The effective hole mass is calculated with PBEsol in SIESTA 5.4.2 for one candidate at a time, until one of 14 crystals that contain gallium gives 1.58 mₑ within 0.07 mₑ. The crystal structures were relaxed with r2SCAN before these calculations.

The table below lists the minimum direct gap of every candidate, as obtained in earlier calculations.

```
candidate     structure  minimum direct gap (eV)
GaB3P4               Cm                    0.757
MgZnGa2In2O8         Pm                    1.706
YSc2Ga2N5           R3m                    0.888
ScGa3C3        P6_3/mmc                    1.495
YSc4GaN6             Cm                    0.355
Ga3B2P5             R3m                    0.705
AlGa3InN5            Cm                    1.283
ScGaO3              R3m                    2.008
ScAlGa2O6         P-6m2                    2.571
AlGa2As2P            Cm                    1.395
Ga2Se3               Cc                    1.136
Sc2AlGaN4          P3m1                    2.789
AlGaO3             Pnma                    2.683
AlGa3TlP5           R3m                    0.609
```

Among crystals that contain gallium, a larger minimum direct gap has mostly been found together with a larger effective hole mass in earlier calculations, and the search is guided accordingly. The search starts with YSc2Ga2N5, for which 0.49 mₑ is obtained. Too low. A larger minimum direct gap is chosen next, that of ScGaO3 (2.008 eV), which yields 0.64 mₑ. This is too low, so a crystal with a larger minimum direct gap is taken next: Sc2AlGaN4, with 2.789 eV. It gives 3.16 mₑ. A straight line through the last two points meets the target at a minimum direct gap of about 2.299 eV. The nearest remaining crystal is ScAlGa2O6 (2.571 eV), which gives 0.70 mₑ. The linear estimate based on the last two results is a minimum direct gap of 2.649 eV. AlGaO3, with 2.683 eV, is the closest candidate left, and 1.62 mₑ is obtained. With five runs made in total, this crystal is identified as the one sought.